Screening crystals that contain fluorine by band gap

Among 13 crystals that contain fluorine, we look for a band gap of 4.7 eV within 0.3 eV, running PBE+D3(BJ) calculations in CP2K for one candidate at a time. A relaxation with PBEsol provides the crystal structures for these calculations. The following table gives the known mean atomic mass for each candidate.

```
candidate          mean atomic mass (u)
MgZn3F8 (Immm)                     31.0
AlGaF6 (P4/mmm)                    26.3
SrPbF4 (P4/mmm)                    61.8
ZnF2 (rutile)                      34.5
NaLiB2F8 (Amm2)                    17.0
K2TlAgF6 (Fm-3m)                   50.4
SrMgF4 (P4/mmm)                    31.3
LiAgSb2F12 (R-3m)                  36.6
LaTeF (P4/nmm)                     95.2
AlF3 (ReO3 type)                   21.0
K2InAgF6 (Fm-3m)                   41.5
NaAg3F4 (Pm-3m)                    52.8
La2CF (R-3m)                       77.2
```

Among crystals that contain fluorine, a higher mean atomic mass mostly goes with a smaller band gap, according to earlier results. The search uses this to pick candidates.

For AlF3, the first candidate, we get 7.5 eV. To bring the value down, we take K2InAgF6, a crystal with a higher mean atomic mass of 41.5 u. The result is 1.5 eV. A linear estimate from the last two results suggests a mean atomic mass of roughly 30.6 u. The closest remaining candidate is MgZn3F8, with 31.0 u, whose calculation yielded 4.1 eV. By linear estimate from the last two results, the target lies near a mean atomic mass of 28.6 u. The closest remaining candidate, AlGaF6 at 26.3 u, gives 5.2 eV. The search ends without a match. The results so far and the rule that guides the search place the wanted crystal at a mean atomic mass between 26.3 u and 31.0 u, but none of the untried candidates falls in that range. The closest result is that of AlGaF6, at 5.2 eV.